The volume per atom of GaAlP2 (Cm) should come to 20.625 Å³ (tolerance 0.020 Å³). The strain along [010] under uniaxial stress is varied, and each setting is calculated with r2SCAN in VASP 6.6.1. Calculations are limited to -1.2, 0, +1.2 and +2.4 %.

Beginning with 0 %, the value comes out at 20.369 Å³.

Current value too low. As stretching a crystal usually gives it more volume, +1.2 % is the setting to try now. It gives 20.505 Å³.

A straight line through the last two runs reaches the target at about +2.3 %. The nearest available setting is +2.4 %, which gives 20.633 Å³.

That is within the tolerance of the target, so the search stops here.